For GaFe3Bi (R-3m), we search for the biaxial strain in the (0001) plane that gives a maximum atomic spin moment of 2.149 μB, with a tolerance of 0.006 μB. The calculations use PBE in GPAW. The settings we are able to run are -1.6, -0.8, 0, +0.8 and +1.6 %, and no others.

At 0 %, our first calculation gives 2.182 μB. Since the value is too high and one run gives no direction, we try -1.6 % next, which gives 2.127 μB. Drawing a straight line through the last two results, the target lies near -0.96 %. The nearest available setting, -0.8 %, gives 2.150 μB. This is within the tolerance of the target, so the search stops here.

To keep track of what was done, the runs are summarised here in the order they were made.

| strain (%) | max. spin moment of an atom (μB) |
|---|---|
| 0 | 2.182 |
| -1.6 | 2.127 |
| -0.8 | 2.150 |